Which of 15 films that contain antimony has a maximum atomic spin moment of 3.58 μB, within 0.07 μB? The maximum atomic spin moment was calculated for one candidate at a time with PBEsol in Quantum ESPRESSO 7.5.

Values of the density of states near the Fermi level from earlier calculations are available for all candidates and are shown in the table.

```
candidate	crystal structure	film	DOS within 0.2 eV of the Fermi level (states/eV per atom)
Ca3Co6Sb2As4(101)	–	11 Å, Sb at the surface	0.806
InFe2Sb(100)	P2_1	5.0 Å	0.886
CrPtSb2(10-10)	P-3m1	14.3 Å	0.483
MnCoSb4(110)	P2/m	11.4 Å	0.577
MnNiSb(110)	half-Heusler	8.2 Å	0.366
TiCrSb2(11-20)	P-3m1	6.1 Å	0.646
BaMn2SbP(101)	–	7 Å, Sb at the surface	0.797
CrPdSbP(10-10)	–	7 Å, P at the surface	0.585
FeSb(10-10)	NiAs type	6.8 Å	1.565
NaFe2Sb2(100)	I4/mmm	6.9 Å	0.719
CrPdSb2(10-10)	P-3m1	3.5 Å	0.658
MnSb(10-10)	NiAs type	13.8 Å	0.644
VGaSb(0001)	P3_112	11.6 Å	0.785
MnSiSb2(11-20)	P3m1	4.0 Å	0.280
CrSb(10-10)	NiAs type	13.7 Å	0.506
```

In earlier results for films that contain antimony, crystals with a higher density of states near the Fermi level have mostly shown a smaller maximum atomic spin moment. This observation is used to choose among the candidates. A first calculation on BaMn2SbP(101) yields 2.79 μB. The value lies below the target. MnCoSb4(110), whose density of states near the Fermi level is lower at 0.577 states/eV per atom, is therefore calculated next and gives 3.02 μB. As the result falls short of the target, the search moves to a lower density of states near the Fermi level. The next candidate, MnNiSb(110) (0.366 states/eV per atom), yields 3.61 μB. This is the crystal that was looked for, and the search concludes after three runs.